The task is to find the strain along [0001] under uniaxial stress at which the mean nearest-neighbour distance of CdS (wurtzite) reaches 2.5106 Å, within 0.0020 Å. We answer it with Stillinger-Weber calculations in LAMMPS 22 Jul 2025. Calculations are available only at -2, -1, 0, +1 and +2 %, so the answer has to be chosen from among these settings.

Starting at 0 %, the result is 2.5266 Å. We know that stretching a crystal usually moves its atoms apart. With the value so far too high, this tells us to continue with -1 %, and that run yields 2.5114 Å. With this result inside the tolerance, the search is finished.